We want a mean nearest-neighbour distance of 2.455 Å for CoCu2SnSe4 (C2), within 0.001 Å. The setting to change is the biaxial strain in the (001) plane. All runs are PBE calculations in VASP. The choice is limited to 0, +1, +2 and +3 %. A run at a setting in between is not possible.

The first run, at 0 %, gives 2.429 Å.

So far the result is too low. Because stretching a crystal usually moves its atoms apart, the next setting is +2 %. It gives 2.447 Å.

The linear estimate from the last two runs is about +2.9 %. The closest setting we can use is +3 %. There the result is 2.454 Å.

This meets the target. The search is over after three runs.